The question is at which thickness of a hydrogen-capped film with (110) faces the ionisation energy of SiC (zinc blende) reaches 5.155 eV, to within 0.004 eV. Calculations with GPAW at the PBE level are used to answer it. Calculations are, however, available only at 6.2, 7.8, 9.3 and 10.9 Å, so the answer must be drawn from these settings alone.

The first run, at 7.8 Å, gives 5.108 eV. This is too low, and a single run does not show in which direction to proceed, so a second run is made at 6.2 Å. It gives 5.156 eV. With the target met to within the tolerance, nothing further is required.